### Finding the strain along [001] under uniaxial stress that gives Zn2HgTe3 (P1) a chosen transverse strain

Calculations with r2SCAN, run in the unnamed plane-wave code, can tell us at which strain along [001] under uniaxial stress the transverse strain of Zn2HgTe3 (P1) comes to -0.424 %, within a tolerance of 0.090 %. Only the following settings can be computed: -2.4, -1.2, +1.2 and +2.4 %.

Starting at +2.4 %, the calculation returns -0.859 %.
It is known that a crystal that is stretched in one direction usually shrinks across it. Because the result obtained so far is too low, the next run uses +1.2 %, and it yields -0.464 %.
This result is within the tolerance, which brings the search to an end.